At which pressure does the maximum zone-centre phonon frequency without LO shift of BaZrO3 (cubic perovskite) reach 535.10 cm⁻¹, to within 2.00 cm⁻¹? Calculations with LDA in Quantum ESPRESSO 7.5 can answer that. Here the choice is restricted: a run can be set up at 0, 1.5, 3 and 4.5 GPa, but nowhere else.

A first calculation is made at 0 GPa. It returns 523.61 cm⁻¹.
A shortfall at the very edge of the range tells us where not to look. The search therefore continues on the one remaining side with 3 GPa, which returns 546.68 cm⁻¹.
A linear estimate puts the target at about 1.5 GPa. With 1.5 GPa as the closest available setting, the calculation returns 535.44 cm⁻¹.
This lands close enough to the target of 535.10 cm⁻¹, and the search stops there.